Picking one of the crystals of space group Amm2 by its density

The question was which of 9 crystals of space group Amm2 had a density of 2.817 g/cm³, within 0.200 g/cm³. We calculated the density one candidate at a time, with PBE in VASP.

We already had the mean atomic mass of all candidates. Here it is.

| candidate | mean atomic mass (u) |
|---|---|
| Al4SbAs2P | 51.31 |
| Cu3Ag3Sn2 | 93.96 |
| Ba2HfTiO6 | 59.70 |
| Si15C | 27.08 |
| Al4SbP3 | 40.33 |
| BaSrHfTiO6 | 54.73 |
| Co7Ru | 64.20 |
| Mn3Cu3Sn2 | 74.11 |
| MgCd2HgTe4 | 120.01 |

For crystals of space group Amm2, earlier data linked mean atomic mass and density. A higher mean atomic mass mostly came with a higher density. That guided which candidate we tried. We started with Al4SbAs2P. It gave 3.489 g/cm³. The result was above the target. We chose Al4SbP3, whose mean atomic mass was lower at 40.33 u. It gave 2.914 g/cm³. The crystal matched the target. We stopped here.